For SnSiO4 (Cmmm), I'm looking for the biaxial strain in the (001) plane that gives a maximum zone-centre phonon frequency without LO shift of 873.87 cm⁻¹ ± 2.00 cm⁻¹, using PET-MAD-S 1.6 in UPET 0.3.1. Calculations were possible at -1.5, -1, -0.5 and 0 %, and at no other settings.

Starting at 0 % gives 851.47 cm⁻¹. The value from the first run is too low, and that run used the end setting of the range. So the only settings worth trying are on the opposite side. With −0.5 % the result is 862.16 cm⁻¹. The last two runs, joined by a straight line, hit the target at roughly −1.05 %. −1 % is the nearest setting I can use, and it gives 873.37 cm⁻¹. Close enough to the target of 873.87 cm⁻¹. Done after three runs.

All runs described above are collected in the table below, in run order.

```
strain (%),"max. phonon at Γ, no LO shift (cm⁻¹)"
0,851.47
-0.5,862.16
-1,873.37
```